**Search over biaxial strain in the (110) plane for a chosen minimum direct gap of MgC2 (rutile)**

This search looks for the biaxial strain in the (110) plane at which the minimum direct gap of MgC2 (rutile) equals 3.73 eV within 0.01 eV. Each run is an HLE17 calculation in VASP. I took the structures from an earlier relaxation with r2SCAN. Runs are possible at -0.8, 0, +0.8 and +1.6 %, and at no settings outside this list.

I start at 0 %, which gives 3.65 eV. That is too low, and one run does not tell me which way to go, so I make a second run at +0.8 %. It gives 3.69 eV. Drawing a straight line through the last two points, I expect the target at about +1.60 %. The run at +1.6 %, the nearest setting, gives 3.73 eV. The value is within the tolerance, which completes the search in three runs.